# Matching the volume per atom of TiTaRe2 (P2/m) to a target by changing the biaxial strain in the (001) plane

The aim is to find the biaxial strain in the (001) plane at which TiTaRe2 (P2/m) has a volume per atom of 15.583 Å³, to within 0.010 Å³. Calculations use PBE in GPAW. Calculations can be done at -1.5, -1, -0.5 and 0 % only.

A first calculation at 0 % yields 15.816 Å³.

So far the value is too high. We know that stretching a crystal usually gives it more volume. The search therefore moves to -0.5 % and obtains 15.738 Å³.

Drawing a straight line through the last two results gives about -1.49 %. At -1.5 %, the nearest setting, the result is 15.590 Å³.

That is close enough to 15.583 Å³. No further runs are needed.